Finding the pressure that gives GaSb (zinc blende) a chosen mean nearest-neighbour distance

Task: find the pressure that brings the mean nearest-neighbour distance of GaSb (zinc blende) to 2.5572 Å. The result may deviate by 0.0040 Å. We compute with PBEsol in Quantum ESPRESSO 7.5. We can run the calculation at 0, 2, 4, 6 and 8 GPa, and at no other setting.

A run at 8 GPa comes first. It returns 2.5442 Å.

The value so far is too low. We know that pressure usually brings the atoms closer together. The next setting is therefore 6 GPa. It gives 2.5649 Å.

No available setting meets the target of 2.5572 Å. It falls between the results for 6 GPa and 8 GPa. These two settings are neighbours. Neither is close enough. The nearer one is 6 GPa at 2.5649 Å. Linear interpolation puts the target near 6.7 GPa.